Using PET-MAD-S 1.6 in UPET 0.3.1, I searched for the strain along [0001] under uniaxial stress at which Hg (P6/mmm) has a volume per atom of 26.999 Å³, within 0.020 Å³. The answer has to come from runs at -1.6, -0.8, 0, +0.8 and +1.6 %, as I cannot run at any other setting.

The first run, at 0 %, gives 27.198 Å³. So far the value is too high. Since stretching a crystal usually gives it more volume, I moved to -0.8 %, which gives 27.105 Å³.

The linear estimate from the last two runs is about -1.71 %. I used -1.6 %, the nearest setting available, and it gives 27.009 Å³. With this result the search is finished, after three runs in total.